**Tuning Ga2SbAs (Pmm2) to a set density through the biaxial strain in the (001) plane**

For Ga2SbAs (Pmm2), the biaxial strain in the (001) plane is changed until the density comes to 5.21 g/cm³, within 0.01 g/cm³. Method: PBE. Program: VASP. Runs are available only at -1, 0, +1 and +2 %.

The first run is at +1 %. It gives 5.15 g/cm³. The value is too low, and stretching a crystal usually lowers its density. So -1 % comes next. It gives 5.27 g/cm³. A straight line through the last two runs reaches the target at about 0.0 %. The nearest setting available is 0 %. It gives 5.21 g/cm³. This is within the tolerance. The search ends.